For Mo2TeSeS2 (P3m1), we want the biaxial strain in the (0001) plane that gives a band gap of 0.306 eV within 0.010 eV. Calculations with rVV10 in the unnamed code settle this. Runs are possible only at the following settings: -0.5, 0, +0.5 and +1 %.

At +0.5 %, the first result is 0.231 eV. We are below the target and cannot yet tell which way to move, so we run at -0.5 %. The result is 0.356 eV. A straight line through the two latest results hits the target at about -0.10 %. The closest setting is 0 %, with a result of 0.312 eV. At 0 %, the result of 0.312 eV meets the target of 0.306 eV, after three runs.